The task is to find the biaxial strain in the (001) plane at which the density of MgZn2CdO4 (Amm2) reaches 4.792 g/cm³, within 0.010 g/cm³. Each run is a PBE calculation in VASP 6.6.1. Calculations can be performed at -2.4, -1.2, 0, +1.2 and +2.4 % only.

The search starts at 0 %, where the result is 4.905 g/cm³. The result is too high, and because stretching a crystal usually lowers its density, the search moves to +2.4 %. This run gives 4.788 g/cm³. This is within the tolerance of the target, and the search ends after two runs.